Target: a strain normal to the plane of 0.425 % ± 0.090 % for Sb4Te5Se (Cm), by adjusting the biaxial strain in the (010) plane. Calculations: LDA, CP2K 2026.2. Runs are restricted to -1, -0.5, +0.5 and +1 %, and no other settings can be requested.

Starting at +1 %, the result is −0.883 %. A crystal that is stretched in a plane usually gets thinner across it. With the value so far too low, the search continues at −0.5 %, which yields 0.454 %. This matches the target of 0.425 % within tolerance. The search stops after two runs.